## Adjusting share of As replaced by Si to reach a target lattice parameter a in GaAs (zinc blende)

Target for this search: a lattice parameter a of 5.6788 Å for GaAs (zinc blende), within 0.0005 Å, set by choosing the share of As replaced by Si. The runs are done with PBEsol in GPAW 26.7.0. Runs are possible only at the following settings: 0, 6.25, 12.5 and 25 %.

Starting at 0 %, the calculation gives 5.6899 Å. Starting from an end setting gave a result that is too high. The search therefore proceeds in the one direction left open, to 6.25 %, where the result is 5.6856 Å.

From the last two runs, a straight line puts the target at about 16.1 %. Closest to that is 12.5 %, with a result of 5.6819 Å. The last change moved toward the target without reaching it, and 25 %, further on, gives 5.6790 Å. The target is reached at 25 %, with 5.6790 Å. In total, four runs were needed.